Which of 9 point defects in crystals that contain silicon has a maximum gap near the Fermi level of 2.840 eV, to within 0.100 eV? The maximum gap near the Fermi level is calculated for one candidate after another with r2SCAN in the unnamed code. Each candidate's distance to the site's neighbours, taken from earlier calculations, appears in the following table.

| candidate | crystal structure | defect | mean distance to neighbours (Å) |
|---|---|---|---|
| ZrSiO4 | I4_1/amd | Ta-doped, cell of 48 atoms | 2.170 |
| MgSiO3 | C2/c | Bi-doped, cell of 40 atoms | 2.090 |
| SiO2 | P4_12_12 | 12.5% Au | 1.943 |
| Si5Ge7 | C2 | As-doped, cell of 36 atoms | 2.484 |
| SiC | zinc blende | In-doped, cell of 54 atoms | 2.123 |
| Si3GeSn2N8 | Pm | Sb-doped, cell of 28 atoms | 2.032 |
| MgCu2SiS4 | Pmn2_1 | As-doped, cell of 32 atoms | 2.374 |
| CdCu2SiS4 | Pmn2_1 | Ge-doped, cell of 32 atoms | 2.241 |
| BaSi2 | Pnma | Mg-doped, cell of 24 atoms | 2.683 |

Guiding the choice is a rule from earlier results for point defects in crystals that contain silicon: as distance to the site's neighbours rises, maximum gap near the Fermi level mostly falls. For the first candidate, Mg-doped BaSi2, the maximum gap near the Fermi level comes out at 0.607 eV. The value lies below the target. A candidate with a smaller distance to the site's neighbours is needed. Ge-doped CdCu2SiS4, at 2.241 Å, gives 1.248 eV. Since the result is too low, SiO2 with 12.5% Au is chosen next for its smaller distance to the site's neighbours of 1.943 Å, and it gives 2.805 eV. Being within the tolerance, this crystal concludes the search.